To establish the share of Sr replaced by Ca that gives SrS (rock salt) a volume per atom of 26.702 Å³ (tolerance 0.200 Å³), a series of PBEsol calculations was performed with Quantum ESPRESSO 7.5. Runs are available at 0, 25, 50, 75 and 100 % and at no other settings.

The first run was performed at 25 % and gave 25.600 Å³. The result lies below the target. To establish the trend, a second point was calculated at 75 %, giving 23.485 Å³. As the result moved the wrong way, the next point was chosen on the opposite side, at 0 %, where the value was 26.573 Å³. The result is within the tolerance, and no further runs were needed. In total the search took three runs.